### Target mean nearest-neighbour distance of V2H (I4_1/amd): scan over biaxial strain in the (001) plane

The task was to find the biaxial strain in the (001) plane at which the mean nearest-neighbour distance of V2H (I4_1/amd) reached 1.8347 Å, within 0.0020 Å. This was answered with calculations using MACE-MPA-0 in MACE 0.3.16. The available settings were -3, -2, -1 and 0 %, and no runs were made at other values.

The first run, at 0 %, gave 1.8078 Å. The first result, obtained at the end of the available range, was too low. Only one direction was left to search, and -2 % was tried next. It gave 1.8359 Å.

This was close enough to the target, and we stopped the search at that point. By interpolating between the runs, we estimated that exactly 1.8347 Å lay at about -1.91 %.